## Search over biaxial strain in the (111) plane for the wanted density of AlN (zinc blende)

The question for AlN (zinc blende) is at which biaxial strain in the (111) plane its density reaches 3.25 g/cm³, within 0.01 g/cm³. We are answering it with PW91 calculations in VASP 6.6.1. For now, the set of settings we can run is limited to -2, -1, 0, +1 and +2 %.

At 0 %, the starting point, the result is 3.20 g/cm³.

So far the result is too low. Since stretching a crystal usually lowers its density, we moved to -1 % next, and that gave 3.25 g/cm³. That is within the tolerance, so the search ends here after two runs.